For Cs2InBiCl6 (Fm-3m), the aim is to find the share of Cl replaced by Br at which the density becomes 3.576 g/cm³, within 0.020 g/cm³. This was done with PET-OMat-S, using UPET 0.3.1. Keep in mind that we can run it at 0, 16.7, 66.7, 83.3 and 100 %, and at no other setting.

The first run, at 100 %, gave 4.108 g/cm³. The first run was at one end of the available settings, and its result came out too high. That leaves only the settings on one side, so the next run used 66.7 %, which gives 3.932 g/cm³.

The direction was right, but the step was too small. The next run, at 16.7 %, gave 3.573 g/cm³. That meets the target within the tolerance, so there was no need to go further. In all, the search used three runs. Between the runs, an interpolation puts exactly 3.576 g/cm³ at about 17.1 %.